# Matching a target elastic constant C11 within a set of crystals that contain calcium

In this example we have 14 crystals that contain calcium and want to find one whose elastic constant C11 is 100.70 GPa, within 10.00 GPa. The elastic constant C11 is calculated for one candidate at a time, using SevenNet-l3i5 in SevenNet. For each candidate we also know the formation energy from previous calculations. These values are collected in the following table.

```
candidate      structure  formation energy (eV/atom)
CaZrTi2O6          Fm-3m                      -2.695
SrCaCu2Se4        P4/mmm                      -0.942
SrCa2Sb2           P-3m1                      -1.012
CaLiAlCu           F-43m                      -0.082
Ca3TiAs2C          P-6m2                      -0.507
CaTaNO2           P4/mmm                      -2.279
Ca3PbO             Pm-3m                      -1.557
Ca5Se4O           I4/mmm                      -2.071
CaYAsS            P4/mmm                      -1.806
CaPb3         Cu3Au type                      -0.322
CaHf2PbO6         P4/mmm                      -2.898
CaMgGe      half-Heusler                      -0.504
CaSn2PbO6         P4/mmm                      -1.706
Ca3TiBi2C          P-6m2                      -0.389
```

Earlier work on crystals that contain calcium shows a trend that helps here, since a higher formation energy tends to come with a lower elastic constant C11. Following this trend, we can pick the next candidate more sensibly. Our first choice is Ca3TiBi2C. Its elastic constant C11 turns out to be 78.95 GPa. That falls short of the target, so we move to a lower formation energy and calculate Ca3TiAs2C (-0.507 eV/atom). The result is 76.04 GPa. The rule of thumb did not work for Ca3TiAs2C, whose result lies further from the target. The formation energy is evidently not the whole story, and we keep searching. To bring the value up toward the target, we pick a crystal with a lower formation energy, namely SrCa2Sb2 with -1.012 eV/atom. It yields 52.34 GPa. The result for SrCa2Sb2 has moved away from the target, against our rule of thumb, which shows that the formation energy is not all that matters. We continue the search from here. To bring the value up toward the target, we pick a crystal with a lower formation energy, namely Ca3PbO with -1.557 eV/atom. It yields 100.20 GPa. With this result we have found the crystal we were after, and no further calculations are needed. In total, the search for 100.70 GPa took four runs.